Search among 11 films that contain indium for one with an electron affinity of 4.6 eV, with a tolerance of 0.1 eV. The electron affinity of each candidate is calculated in turn, with PBE in GPAW 26.7.0. Structures were relaxed beforehand with PBEsol.

Previous calculations give these band gaps for the candidates.

| candidate | crystal structure | film | band gap (eV) |
|---|---|---|---|
| InAlSb2(11-20) | R3m | 11.2 Å | 0.60 |
| Ga2InBiSb2(11-20) | P3m1 | 4.5 Å | 0.97 |
| InAgTeS(11-20) | R3m | 4.0 Å | 2.56 |
| Al3InO6(0001) | – | 9 Å, In at the surface | 1.96 |
| AlInSbN(11-20) | P3m1 | 3.9 Å | 1.62 |
| GaInAs2(11-20) | P3m1 | 6.2 Å | 0.84 |
| GaInTe2(11-20) | R-3m | 4.2 Å | 0.45 |
| AlGaInP3(010) | Cm | 7.9 Å | 1.37 |
| InSb(10-10) | wurtzite | 8.0 Å | 0.77 |
| InAlN2(010) | – | 12 Å, In at the surface | 1.02 |
| NaInTe2(101) | I4/mcm | 10.8 Å | 0.93 |

Previous data on films that contain indium link a larger band gap to a smaller electron affinity in most cases, and that steers which candidate comes next.

For Al3InO6(0001), the first candidate, the calculated electron affinity is 2.5 eV.

With the value too low, GaInTe2(11-20) comes next for its smaller band gap of 0.45 eV, and it gives 4.6 eV.

This is the crystal we were looking for, so the search stops here.